Which of 9 films that contain magnesium has an electron affinity of 2.2 eV, within 0.1 eV? We calculate the electron affinity for one candidate at a time, with r2SCAN in VASP 6.6.1. PBE provides the relaxed structures. The calculations here start from them. Here is the band gap of each candidate, as known from earlier calculations.

| candidate | crystal structure | film | band gap (eV) |
|---|---|---|---|
| Mg2TeS(010) | Cm | 10.8 Å | 2.9 |
| LiMgH3(11-20) | R3c | 9.9 Å | 3.5 |
| MgBe3O4(010) | Cm | 7.1 Å | 4.6 |
| MgTiN2(001) | Pnma | 10.7 Å | 1.5 |
| MgSiN2(11-20) | P3m1 | 7.8 Å | 2.1 |
| MgS(001) | rock salt | 13.1 Å | 3.4 |
| MgCdS2(11-20) | P3m1 | 8.2 Å | 2.9 |
| CaMg2Bi2(11-20) | P-3m1 | 9.6 Å | 1.0 |
| MgTe(10-10) | P6_3mc | 12.0 Å | 2.4 |

We draw on earlier results for films that contain magnesium. In these, a larger band gap mostly means a smaller electron affinity. That steers the choice.

The search begins with MgTiN2(001), at an electron affinity of 2.7 eV.

This is too high. So we pick a crystal with a larger band gap: MgTe(10-10), with 2.4 eV. It gives 3.4 eV.

Here the guide does not hold. MgTe(10-10) moves away from the target, so the band gap is not the whole story. We go on. We need a lower value, so we move to a larger band gap. MgBe3O4(010) has 4.6 eV and gives 1.5 eV.

The last two results give a linear estimate: a band gap of about 3.8 eV. We take LiMgH3(11-20), at 3.5 eV, as the nearest remaining candidate. It gives 2.2 eV.

This crystal fits the target of 2.2 eV. We end the search here.